This section describes a search among 9 films that contain tantalum for a density of states at the Fermi level of 1.1 states/eV per atom (tolerance 0.1 states/eV per atom). Candidates were calculated sequentially with PBEsol in the unnamed plane-wave code. The table below gives the mean nearest-neighbour distance of each candidate, taken from earlier calculations.

```
candidate,crystal structure,film,mean nearest-neighbour distance (Å)
TiTaSi2(010),–,"10 Å, Ta at the surface",2.4599
Ti2TaVSi4(010),–,"10 Å, V at the surface",2.4501
HfTi2TaSi4(010),–,"10 Å, Hf at the surface",2.4751
ZrTa(010),Cmmm,14.3 Å,2.8544
TaNbSe8(110),P422,16.7 Å,2.5032
TaNbN2(11-20),P-6m2,10.3 Å,2.1152
Ta2Nb3Si5C10(11-20),–,"8 Å, Ta at the surface",1.9002
ScTaRu2(110),Heusler,11.1 Å,2.6356
Ta5Nb(100),P2/m,11.3 Å,2.7073
```

Among films that contain tantalum, a larger mean nearest-neighbour distance has in earlier results mostly gone with a higher density of states at the Fermi level. The selection of candidates was guided accordingly.

The first calculation, for HfTi2TaSi4(010), yields a density of states at the Fermi level of 0.7 states/eV per atom.

The result is under the target, so we moved to ZrTa(010), a crystal with a larger mean nearest-neighbour distance (2.8544 Å). Its value is 1.5 states/eV per atom.

A straight line through the last two results puts the target at a mean nearest-neighbour distance of about 2.6648 Å. Of the remaining candidates, ScTaRu2(110) comes closest (2.6356 Å), and it gives 0.8 states/eV per atom.

The last two results, connected by a straight line, point to a mean nearest-neighbour distance of around 2.7294 Å. Of those remaining, Ta5Nb(100) lies nearest at 2.7073 Å and yields 1.1 states/eV per atom.

This crystal meets the requirement, and no further candidates were examined.